This search looks for the biaxial strain in the (10-10) plane at which the mean nearest-neighbour distance of Cd3SeS2 (P3m1) comes to 2.537 Å, within 0.001 Å, using PBEsol in GPAW. The available runs cover -3, -2, -1 and 0 % and no other settings.

At -3 %, the first calculation yields 2.516 Å. The value so far is too low. Since stretching a crystal usually moves its atoms apart, the search moves to -2 %, which gives 2.522 Å. The last two runs, joined by a straight line, point to roughly +0.5 %. At 0 %, the nearest available setting, the result is 2.537 Å. With the result inside the tolerance around the target of 2.537 Å, the search finishes after three runs.